Search over 10 crystals of two elements. Target band gap: 1.091 eV within 0.070 eV. Each candidate is a separate optB88-vdW calculation in SIESTA 5.4.2. The input structures had been relaxed with r2SCAN+D3(BJ) first.

Each candidate's mean atomic mass is known in advance:

```
candidate  structure  mean atomic mass (u)
In3Te4          C2/m                   122
Se3Cl2        P2_1/c                    62
S3Cl2         P2_1/c                    33
WS2         P6_3/mmc                    83
VSe2             R3m                    70
Hf3Te2        I4/mmm                   158
MoSe2       P6_3/mmc                    85
In3Se4          C2/m                    94
RuO4            C2/c                    33
Te3Cl2        P2_1/c                    91
```

For crystals of two elements, earlier results link mean atomic mass and band gap. A higher mean atomic mass mostly means a smaller band gap. The next candidate is chosen on that basis.

First: RuO4. Result: 2.301 eV.

Too high. So the next pick has a higher mean atomic mass. Te3Cl2, with 91 u, gives 1.296 eV.

A straight line through the last two results puts the target at a mean atomic mass of about 103 u. In3Se4 comes nearest among those left, at 94 u. It gives 0.000 eV.

End of search. The mean atomic mass of the wanted crystal should be between 91 u and 94 u. That estimate rests on the results and on the search rule. No untried candidate falls in this range. The closest result came from Te3Cl2: 1.296 eV. Total: three runs.